The pressure at which LiAg3H4F8 (R-3m) reaches the wanted volume per atom

The question was which pressure brings the volume per atom of LiAg3H4F8 (R-3m) to 12.45 Å³, give or take 0.06 Å³. I answered it with PET-MAD-S 1.6 runs in UPET. We can only run it at 0, 1.5, 3 and 6 GPa.

First I tried 6 GPa. The result was 11.15 Å³. We are too low at this point. It is known that pressure lowers the volume per atom. That points to 1.5 GPa, which gives 12.04 Å³. A linear estimate from the last two runs puts the target near −0.6 GPa. I used 0 GPa, the closest setting available. The result was 12.43 Å³. This lies within the tolerance of the target. The search took three runs.